## Step by step: screening films with (11-20) faces for their electron affinity

Here we search 8 films with (11-20) faces for one with an electron affinity of 4.5 eV, with a tolerance of 0.1 eV. Each step is a rev-vdW-DF2 calculation in VASP for a single candidate. The geometry of each crystal comes from an earlier relaxation with PBE, a separate method. The table below lists the band gap of each candidate, taken from earlier calculations.

```
candidate          crystal structure                     film  band gap (eV)
ZnSiN2(11-20)                   R-3m                    8.5 Å           1.21
ZnTe(11-20)                 wurtzite                    8.7 Å           1.88
GeTe(11-20)                        –  13 Å, Ge at the surface           0.65
Zn2SeS(11-20)                    R3m                    5.9 Å           2.01
ZnCd2Te3(11-20)                 P3m1                    9.2 Å           1.33
Al4BiSbAs2(11-20)                R3m                   10.7 Å           0.39
Al5As4P(11-20)                   R3m                    4.0 Å           1.99
AlIn2AsP2(11-20)                P3m1                    4.2 Å           1.83
```

Among films with (11-20) faces, earlier results show that the electron affinity is mostly smaller when the band gap is larger. This guides our choice of candidate.

Starting with GeTe(11-20), we get an electron affinity of 4.3 eV.

Too low. The next candidate should have a smaller band gap, so we take Al4BiSbAs2(11-20), at 0.39 eV, and get 4.5 eV.

This crystal matches the target closely enough, and the search is complete.